### Which crystal to pick among crystals of the Cu3Au type for a target minimum optical phonon frequency

The goal here is to find, among 10 crystals of the Cu3Au type, one with a minimum optical phonon frequency of 98.93 cm⁻¹, within 5.00 cm⁻¹. Candidates were calculated one after another with PBE in Quantum ESPRESSO 7.5. The volume per atom of each candidate is known from earlier calculations and listed below.

```
candidate  volume per atom (Å³)
Ag3Pt                     17.10
NaPb3                     30.23
VPd3                      14.81
TaIr3                     15.08
TaHg3                     20.36
FeNi3                     11.15
FeCo3                     11.16
NbAg3                     18.30
FePd3                     14.73
NbMo3                     16.68
```

Within crystals of the Cu3Au type, the volume per atom and the minimum optical phonon frequency have mostly moved in opposite directions in earlier results: a larger volume per atom, a lower minimum optical phonon frequency. That helps decide where to look.

1. A first calculation for FePd3 yields a minimum optical phonon frequency of 126.40 cm⁻¹.
2. Too high, so we looked for a larger volume per atom. The choice is Ag3Pt, whose volume per atom is 17.10 Å³, and the result is 107.43 cm⁻¹.
3. A straight line through the last two results puts the target at a volume per atom of about 18.16 Å³. Of the crystals left, NbAg3 comes nearest (18.30 Å³), and it gives 62.24 cm⁻¹.

Result: none. Judging by the results so far and the search rule, the volume per atom of the wanted crystal should be between 17.10 Å³ and 18.30 Å³. No candidate left to try has a volume per atom in that range. The best result, 107.43 cm⁻¹, belongs to Ag3Pt.